For Rh2O3 (R-3c), the band gap should come to 0.983 eV, within 0.010 eV. Calculations with r2SCAN in the unnamed plane-wave code determine the biaxial strain in the (0001) plane needed. Calculations are available only at the following settings: -0.8, 0, +0.8 and +1.6 %.

The search begins at +1.6 %, with a result of 0.823 eV. The opening run took the outermost setting and fell short of the target. This leaves a single direction open. Moving to +0.8 % gives 0.900 eV.

From the last two runs, a linear estimate gives about -0.06 %. The closest available setting, 0 %, yields 0.980 eV. That falls within the tolerance, which ends the search. It took three runs in total.